Target: a maximum zone-centre vibration frequency of 376 cm⁻¹ for Al4As3P (P-43m), tolerance 2 cm⁻¹. Variable: share of As replaced by Sb. Calculations: PET-OMat-S+D3(BJ) in UPET. Runs are available only at the following settings: 0, 33.3, 66.7 and 100 %.

The search starts at 33.3 %, which gives 391 cm⁻¹.

The result is above the target. A second run at 0 % is needed to see which way to go, and it gives 403 cm⁻¹.

A straight line through the last two runs reaches the target at about 75 %. The nearest available setting is 66.7 %, which gives 376 cm⁻¹.

This satisfies the tolerance, so no further runs are needed. Total: three runs.

The following table records each run described above, in the order performed.

| share replaced (%) | max. vibration at Γ (cm⁻¹) |
|---|---|
| 33.3 | 391 |
| 0 | 403 |
| 66.7 | 376 |